Locating a crystal with a specified density of states near the Fermi level among crystals that contain ruthenium

Among 11 crystals that contain ruthenium, we look for one whose density of states near the Fermi level lies within 0.03 states/eV per atom of 0.16 states/eV per atom. The calculations use the unnamed code at the HSE06 level, one candidate at a time. The mean nearest-neighbour distance of each candidate is known from earlier calculations and is listed below.

| candidate | structure | mean nearest-neighbour distance (Å) |
|---|---|---|
| Ca2LiRuO6 | I4/m | 1.98 |
| Ba2LiRuO6 | Fm-3m | 2.09 |
| PdRuO2 | R-3m | 2.00 |
| Al2CuRu3 | P4/mmm | 2.56 |
| RuSi | Pnma | 2.44 |
| Ir3Ru3W2 | P-6m2 | 2.68 |
| RuO2 | rutile | 1.91 |
| NiRuGe | P4/nmm | 2.40 |
| PtRu2 | Immm | 2.61 |
| Al3Ni2Ru | P-3m1 | 2.50 |
| RuMo | Pmma | 2.65 |

Among crystals that contain ruthenium, a larger mean nearest-neighbour distance has mostly gone with a higher density of states near the Fermi level in earlier results. The search uses this to decide which candidate to try. The first candidate is Ir3Ru3W2, with a calculated density of states near the Fermi level of 0.29 states/eV per atom. Too high. The next choice is Al3Ni2Ru, whose mean nearest-neighbour distance of 2.50 Å is smaller, and it yields 0.35 states/eV per atom. This goes against expectation: Al3Ni2Ru brings the value further from the target, so factors other than the mean nearest-neighbour distance play a part. The search proceeds. As the value exceeds the target, a crystal with a smaller mean nearest-neighbour distance is chosen next. This is NiRuGe, at 2.40 Å, and the result is 0.16 states/eV per atom. This is the crystal the search was looking for, so it ends here.